The question is at which thickness of a film with (11-20) faces the electron affinity of MgZnSeS (P3m1) reaches 3.562 eV, within 0.010 eV. We answer it with PBE calculations in the unnamed plane-wave code. For this question, only the settings 6, 8.1, 10.1 and 12.1 Å are open to us in the runs.

At 6 Å, the first calculation gives 3.421 eV. We started at the edge of the range of settings, and the value obtained there falls short of the target. This leaves only one side open. The second step therefore takes 10.1 Å, and the calculation returns 3.595 eV. The target is enclosed by the runs at 6 Å and 10.1 Å. We therefore take 8.1 Å, between the two, and obtain 3.564 eV. That is close enough to the target, and no further run is needed.